Calculations with PBEsol in VASP are used to find out which biaxial strain in the (111) plane brings the birefringence of SiC (zinc blende) to -0.039, to within 0.003. Only a fixed set of settings is available for the runs, namely 0, +1, +2 and +3 %.

At 0 %, the first calculation gives 0.000.

Since the first result was too high and it came from the setting at the very end of the range, the search had to move in the only direction left. This led to +1 %, which gave -0.017.

Drawing a straight line through the last two results puts the target at about +2.3 %. The closest available setting is +2 %, and there the value is -0.037.

With this value inside the tolerance, the search is finished.